# Finding the biaxial strain in the (100) plane that gives HfTiPb2O6 (Pmm2) the wanted in-plane stress

Which biaxial strain in the (100) plane gives HfTiPb2O6 (Pmm2) an in-plane stress of 2.102 GPa, within 0.200 GPa? Calculations with SevenNet-0+D3(BJ) in SevenNet 0.13.0 will tell us. Here the choice is fixed in advance: a run is possible at -1, -0.5, +0.5 and +1 % and at no other setting.

Our first run is at +0.5 %, and it returns 1.042 GPa.

Here is the reasoning. The value is too low, and more stretching needs more tensile stress. Following that, we pick +1 % and get 1.988 GPa.

Close enough to 2.102 GPa, and the search ends after two runs.